Locating the share of V replaced by Ge at which VS2 (rutile) attains a prescribed volume per atom

We ask what share of V replaced by Ge brings the volume per atom of VS2 (rutile) to 18.5 Å³, allowing a deviation of 0.1 Å³. The answer is sought through calculations with PBEsol in VASP 6.6.1. At our disposal are runs at the settings 0, 25, 50 and 100 % and at no others, and it is within this set that the answer has to be found.

The first run, at 0 %, gives 16.7 Å³. The search began at an end of the available settings, where the result proved too low. With every remaining option on the opposite side, the natural next step was 50 %, and it produced 18.5 Å³. The value is within the tolerance, so the search stops at this point.